This search aims to identify, among 16 crystals that contain indium, one whose effective electron mass equals 0.263 mₑ within 0.020 mₑ. The effective electron mass of each candidate is computed individually with r2SCAN in the unnamed plane-wave code. For each candidate, the band gap has already been calculated. The values are as follows.

| candidate | band gap (eV) |
|---|---|
| In2Sn3O6 (I4/mmm) | 0.4 |
| Sc2AlInO6 (P-6m2) | 3.0 |
| CaInAgSe3 (Cm) | 0.8 |
| LiMg2InS4 (I-42m) | 3.3 |
| GaInCdSe4 (I-4) | 1.7 |
| GaInF6 (R-3) | 5.5 |
| ScInO3 (Pmn2_1) | 3.0 |
| Al5InN6 (P31m) | 3.6 |
| InBiC3N6 (R3c) | 3.0 |
| ScInO3 (R32) | 3.5 |
| Al3InO6 (R-3) | 4.6 |
| Al3Ga2InSb6 (P3m1) | 0.3 |
| MgIn2O4 (spinel) | 2.6 |
| NaSrIn3P4 (P-43m) | 0.6 |
| GaIn2AsP2 (Cc) | 1.0 |
| AlInCu2O4 (P-3m1) | 1.0 |

For crystals that contain indium, the effective electron mass is mostly larger where the band gap is larger, according to earlier results. This relation informs the selection.

The first crystal taken up is LiMg2InS4, and its effective electron mass is found to be 0.338 mₑ.

As the value is too high, a candidate with a smaller band gap is selected, namely Sc2AlInO6, with 3.0 eV. Its result is 0.600 mₑ.

The result for Sc2AlInO6 moved away from the target, contrary to the rule of thumb, which shows that the band gap is not the only factor. The search continues. Because the result lies above the target, the choice falls on a crystal with a smaller band gap, namely GaIn2AsP2 (1.0 eV). The calculated value is 0.067 mₑ.

From the last two results, a straight line gives a band gap of about 1.7 eV as the estimate for the target. The candidate closest to it among those remaining is GaInCdSe4 (1.7 eV), for which the calculation gives 0.154 mₑ.

The straight line defined by the two most recent results reaches the target at a band gap near 2.6 eV. Accordingly, MgIn2O4 is calculated next, its band gap of 2.6 eV being the closest among those left. The result is 0.276 mₑ.

This lies within the tolerance, and the crystal is accordingly the one being looked for.